The aim is a mean nearest-neighbour distance of 2.4408 Å for Na2Zn2SeC (P4mm), within 0.0004 Å, by changing the strain along [001] under uniaxial stress. Each setting was calculated with PBEsol, using GPAW. Keep in mind that we can only run the calculations at -2.4, -1.2, 0, +1.2 and +2.4 %, so the answer has to be one of those settings.

Starting at 0 %, the value is 2.4444 Å.

The current result is too high, and stretching a crystal usually moves its atoms apart. Putting those two together, the next setting to try was -1.2 %. It gave 2.4425 Å.

If the value changed linearly, the target would be reached near -2.3 %. So the next run is at -2.4 %, the nearest setting available, giving 2.4406 Å.

That is close enough to 2.4408 Å, so no further runs were needed.